The question here is at which biaxial strain in the (10-10) plane the density of Si3Ge3N8 (R3) reaches 4.65 g/cm³, within 0.01 g/cm³. We answer it with calculations using PET-OMat-S in UPET. Calculations are available only at the following settings: -2.4, -1.6, -0.8 and 0 %.

The search begins with a run at 0 %. The result is 4.60 g/cm³. We know that stretching a crystal usually lowers its density. With the value too low, the next run uses -0.8 % and gives 4.65 g/cm³. With 4.65 g/cm³ at -0.8 %, the target of 4.65 g/cm³ is met, after two runs.